**Finding the pressure at which LuYN2 (P-3m1) reaches the wanted lattice parameter a**

You want to know what pressure brings the lattice parameter a of LuYN2 (P-3m1) to 3.35 Å, give or take 0.01 Å. I find out with PBEsol in GPAW 26.7.0. I can run the calculations at 0, 4, 8, 12 and 16 GPa and at no other settings.

The first result, at 0 GPa, is 3.38 Å. So far the value comes out too high. I choose 8 GPa next because pressure usually shortens the lattice parameters, and it gives 3.33 Å. Drawing a straight line through the last two results, I expect the target near 4.8 GPa. I run the nearest available setting, 4 GPa, and get 3.35 Å. This meets the target 3.35 Å within the tolerance, so no further runs are needed.